Calculations with Tersoff, run in LAMMPS, can tell us at which biaxial strain in the (001) plane the volume per atom of SiGe (zinc blende) comes to 21.51 Å³, within a tolerance of 0.03 Å³. It helps to keep in mind that the calculations cover just -1, -0.5, 0, +0.5 and +1 %, and nothing beyond these settings.

The first run, at 0 %, gives 21.27 Å³. It is known that stretching a crystal usually gives it more volume. Because the result obtained so far is too low, the next run uses +0.5 %, and it yields 21.40 Å³. Drawing a straight line through the two most recent results points to about +0.92 %. We take the closest setting, +1 %, and get 21.52 Å³. This result is within the tolerance, which brings the search to an end.